We search 9 crystals that contain boron for an elastic constant C33 of 221.2 GPa, within 4.0 GPa, running PET-MAD-S 1.6 in UPET 0.3.1 for one candidate at a time.

We start from the formation energy of each candidate, known from earlier calculations:

```
candidate   structure  formation energy (eV/atom)
WMoSiB           P3m1                     −0.1408
InB2P3             R3                     −0.0156
GaBP2           P-4m2                     −0.2869
Al2BAsP2         P3m1                     −0.3980
AlInB2Sb4       P-4m2                      0.2498
Ga2InB2As5      I-4m2                     −0.0790
AlBSbP           P3m1                     −0.1521
InBSbP           P3m1                      0.0330
GaBSbP           P3m1                     −0.1063
```

Earlier results for crystals that contain boron show that those with a higher formation energy mostly have a lower elastic constant C33. We use this to guide the choice.

We start with GaBP2. Its elastic constant C33 comes out as 232.3 GPa. The last value is too high. A higher formation energy points to AlBSbP, at −0.1521 eV/atom, which gives 217.5 GPa. This is the crystal we were looking for, so the search ends here.